**Selecting from crystals of three elements by shear modulus**

Our task is to find, among 17 crystals of three elements, a crystal with a shear modulus of 258 GPa, within 7 GPa. Each candidate is calculated in turn with PBEsol, using Quantum ESPRESSO. Earlier calculations provide the volume per atom for each of the candidates, and we collect these values in the table that follows.

| candidate | volume per atom (Å³) |
|---|---|
| TiSiSe (P4/nmm) | 15.700 |
| Sc4InN5 (I4/m) | 11.419 |
| Al2NiOs (P4/mmm) | 12.643 |
| GaIn2P3 (Imm2) | 23.452 |
| Ti3AlB (Pm-3m) | 15.140 |
| MgHf3N4 (Pm-3m) | 11.108 |
| B3PN2 (I-4m2) | 7.599 |
| Zr3CN2 (P-3m1) | 12.117 |
| Sc3GaC (Pm-3m) | 17.387 |
| MgAs2O6 (P4_2/mnm) | 9.486 |
| TaSiC2 (R-3m) | 9.678 |
| NaSrP (half-Heusler) | 28.295 |
| RbKTe (half-Heusler) | 46.942 |
| Si4GeC3 (P-43m) | 12.580 |
| NaLi2Sb (Heusler) | 19.356 |
| La2I3Br3 (P-6) | 33.719 |
| K3SeF (Pm-3m) | 25.915 |

Earlier results for crystals of three elements show that those with a larger volume per atom mostly have a lower shear modulus, and this guides our choice among the candidates. The search opens with Al2NiOs, whose calculated shear modulus is 121 GPa. Since the value is too low, the search turns to a smaller volume per atom, choosing B3PN2 (7.599 Å³). It gives 254 GPa. This crystal thus meets the target of 258 GPa within the tolerance, and the search is complete after two runs.